Calculations with MACE-MPA-0 in MACE are used to find at which biaxial strain in the (001) plane the density of GaP (zinc blende) comes to 3.942 g/cm³, within 0.008 g/cm³. The choice of setting is limited to -1.2, 0, +1.2 and +2.4 %.

First run: 0 %, giving 4.004 g/cm³.

The value so far is too high. Since stretching a crystal usually lowers its density, the next setting is +2.4 %. It gives 3.916 g/cm³.

From a straight line through the last two points, the target lies at about +1.7 %. The run at +1.2 % gives 3.958 g/cm³.

The results for +1.2 % and +2.4 % lie on either side of 3.942 g/cm³. The two settings are neighbours, and both results miss the tolerance. +1.2 % is the closest, with 3.958 g/cm³. A straight line between the results reaches the target at roughly +1.7 %.

The table below lists all runs in the order they were made.

| strain (%) | density (g/cm³) |
|---|---|
| 0 | 4.004 |
| 2.4 | 3.916 |
| 1.2 | 3.958 |